A search over the strain along [0001] under uniaxial stress for a target maximum zone-centre phonon frequency without LO shift of Si3N4 (P6_3/m)

For Si3N4 (P6_3/m), the maximum zone-centre phonon frequency without LO shift depends on the strain along [0001] under uniaxial stress. The aim is a maximum zone-centre phonon frequency without LO shift of 1031.5 cm⁻¹, within 1.0 cm⁻¹. We calculate it with PBEsol in VASP 6.6.1. Runs are possible at -1, 0, +1 and +2 %, and at no other setting.

The search starts at 0 %, which gives 1040.5 cm⁻¹. So far the value is too high. To learn which way to go, we calculate at −1 % as well. This gives 1049.9 cm⁻¹.

A straight line through the two latest results suggests about +1.0 %. Since +1 % is the nearest setting, we run there. It gives 1031.3 cm⁻¹. The run at +1 % gives 1031.3 cm⁻¹, which meets the target of 1031.5 cm⁻¹. This required three runs.